Goal: an elastic constant C44 of 11.61 GPa, within 1.00 GPa. Candidates: 10 crystals with the cubic perovskite structure that contain fluorine. Method: PBEsol in the unnamed plane-wave code, one candidate per run. Earlier calculations give the volume per atom of each candidate. The table lists them.

| candidate | volume per atom (Å³) |
|---|---|
| KCoF3 | 13.1 |
| ZnTlF3 | 13.9 |
| CsSnF3 | 21.0 |
| RbMgF3 | 13.4 |
| KZnF3 | 13.3 |
| RbZnF3 | 13.8 |
| KCdF3 | 16.9 |
| KPdF3 | 15.1 |
| CsZnF3 | 14.8 |
| RbCdF3 | 17.2 |

For crystals with the cubic perovskite structure that contain fluorine, those with a larger volume per atom mostly have a lower elastic constant C44. This guides the choice.

We begin with RbCdF3 and get 16.78 GPa. This is too high, so we need a larger volume per atom. CsSnF3 has 21.0 Å³. Its result is 11.69 GPa. This crystal matches the target. The search ends.